Among 12 crystals that contain arsenic, a crystal with an effective hole mass of 0.13 mₑ, within 0.01 mₑ, was sought by calculating the effective hole mass of one candidate after another with LAK in VASP. The atomic positions and cell shapes had been optimized beforehand with r2SCAN.

The minimum direct gap of each candidate is known from earlier calculations and is listed in the following table.

```
candidate  structure  minimum direct gap (eV)
Al2AsP            Cm                     2.52
Al2SbAs          R3m                     1.30
GaAlAs2           Cm                     1.82
AlIn2AsN4        I-4                     0.93
AlGaSbAs          Cm                     0.53
BSi2As         I-42d                     0.61
Al6AsP5           Cm                     2.50
Ga8As5P3          P2                     1.95
Al5As4P         Imm2                     2.14
Al5SbAs3P         Cm                     1.71
GaInAs2       Pmn2_1                     0.80
AlIn5As6          Cm                     0.87
```

Earlier results for crystals that contain arsenic show that those with a larger minimum direct gap mostly have a larger effective hole mass, and this trend guided the choice. Starting with GaAlAs2, the calculation gives an effective hole mass of 0.27 mₑ. The value being too high, the search turns to Al5SbAs3P, which has a smaller minimum direct gap (1.71 eV). Its calculated value is 0.37 mₑ. Against the general tendency, Al5SbAs3P lies further from the target, indicating that other factors besides the minimum direct gap play a part. As the value is above the target, Al2SbAs is chosen next for its smaller minimum direct gap of 1.30 eV, and it gives 0.27 mₑ. From the last two results, a linear estimate points to a minimum direct gap of about 0.73 eV. Among the crystals not yet calculated, GaInAs2 lies nearest, at 0.80 eV, and gives 0.13 mₑ. This crystal is therefore the one that was sought, and the search ended there.